**Tuning the Fermi velocity of Ti (P6/mmm) through the biaxial strain in the (0001) plane**

The aim of this part is to find the biaxial strain in the (0001) plane at which the Fermi velocity of Ti (P6/mmm) reaches 2.34 ×10⁵ m/s, to within 0.01 ×10⁵ m/s, using PBE calculations in PySCF. Before these calculations, the structures of the crystals had been relaxed with a different method, PBEsol. Only the settings -1.5, -1, -0.5 and 0 % were available for the runs.

The search begins at -0.5 %, where the result is 2.41 ×10⁵ m/s. Since the value is too high and a single run cannot tell which direction to move in, a second run at -1.5 % was needed, and it gives 2.55 ×10⁵ m/s. Drawing a straight line through the last two results, the target would be reached at about 0.00 %. The closest setting available is 0 %, and it gives 2.35 ×10⁵ m/s. This value is sufficiently close to the target, and so no further runs were needed.

The following table brings together each of these runs, listed in the order they were done.

```
strain (%)  mean Fermi velocity (×10⁵ m/s)
-0.5                                  2.41
-1.5                                  2.55
0                                     2.35
```